This section looks for a density of 4.91 g/cm³, to within 0.50 g/cm³, among 8 crystals that contain iridium. The density of each candidate is computed separately with PBE in VASP.

The known mean atomic mass of the candidates is as follows.

```json
[
  {"candidate": "Al7Ir", "structure": "Fm-3m", "mean atomic mass (u)": 47.64},
  {"candidate": "CsIr2", "structure": "I4/mcm", "mean atomic mass (u)": 172.45},
  {"candidate": "AuIr", "structure": "NiAs type", "mean atomic mass (u)": 194.59},
  {"candidate": "PtIr2", "structure": "rutile", "mean atomic mass (u)": 193.17},
  {"candidate": "RbIr", "structure": "Cmcm", "mean atomic mass (u)": 138.84},
  {"candidate": "Sr4Ir", "structure": "Pm-3m", "mean atomic mass (u)": 108.54},
  {"candidate": "PtIr", "structure": "rock salt", "mean atomic mass (u)": 193.65},
  {"candidate": "Al3Ir2", "structure": "Fmmm", "mean atomic mass (u)": 93.08}
]
```

Since earlier results for crystals that contain iridium mostly pair a higher mean atomic mass with a higher density, the candidates are chosen accordingly.

The search begins with Al3Ir2. Its density is 7.60 g/cm³. The result exceeds the target. The next candidate therefore has a lower mean atomic mass: Al7Ir (47.64 u), which gives 5.16 g/cm³. With a result inside the tolerance, this is the crystal sought, found after two runs.